**Biaxial strain in the (100) plane and the strain normal to the plane of Nb2CN (Pmm2)**

The runs below seek the biaxial strain in the (100) plane at which Nb2CN (Pmm2) has a strain normal to the plane of 0.308 %, within 0.060 %. All of them were carried out with PBE in the unnamed code. The settings available for runs are -2, -1, +1 and +2 %, and each run uses exactly one of them.

A first calculation at +1 % returns -0.303 %. The value so far was too low, and since a crystal that is stretched in a plane usually gets thinner across it, the search moved to -2 %, which gave 0.661 %. A straight line through the last two runs reaches the target at about -0.9 %. The nearest available setting is -1 %, and the run there gives 0.322 %. That result lies close enough to the target of 0.308 %, and no further runs were needed.